Calculations with HSE06 in VASP, done for one candidate at a time, are used to find which of 13 crystals of three elements has a transverse speed of sound of 1.92 km/s, within 0.10 km/s.

For each candidate, the table gives the known mean atomic mass.

```
candidate,mean atomic mass (u)
Mg4Se3S (P-43m),45.8
NbCoGe (half-Heusler),74.8
Cd2TeS (I-42d),96.1
TiIrSb (half-Heusler),120.6
GaCuSe2 (I-42d),72.8
LiMgAs (half-Heusler),35.4
Cd2SeS (P3m1),84.0
AgGaS2 (P3m1),60.4
B2AsN (P-4m2),27.6
GaInP2 (P3m1),61.6
K2PtCl6 (Fm-3m),54.0
SrTiO3 (cubic perovskite),36.7
MgSiP2 (I-42d),28.6
```

Earlier results for crystals of three elements show that those with a higher mean atomic mass mostly have a lower transverse speed of sound. This guides the choice of candidates.

First comes MgSiP2, whose transverse speed of sound comes out as 4.08 km/s. For GaCuSe2, chosen for its higher mean atomic mass of 72.8 u after a result that was too high, the calculation gives 2.39 km/s. A straight line through the last two results puts the target at a mean atomic mass of about 85.1 u. Of the candidates left, Cd2SeS comes nearest (84.0 u), and it gives 1.83 km/s. With this crystal found, the search is complete after three runs.